**Finding the biaxial strain in the (001) plane that gives MgO (rock salt) a chosen minimum direct gap**

For MgO (rock salt), we look for the biaxial strain in the (001) plane that gives a minimum direct gap of 4.63 eV within 0.01 eV. The minimum direct gap is calculated with vdW-DF-cx, using SIESTA. The available settings are -1.5, -1, -0.5 and 0 %. Values between them cannot be run.

Run 1 is at 0 % and gives 4.44 eV. The result of the first run, made at the edge of the range of settings, was below the target. This leaves settings on one side only. Of these, -0.5 % is run next, with the result 4.50 eV. The linear estimate from the last two runs is about -1.58 %. At -1.5 %, the nearest available setting, the result is 4.63 eV. This is within the tolerance, so the search ends.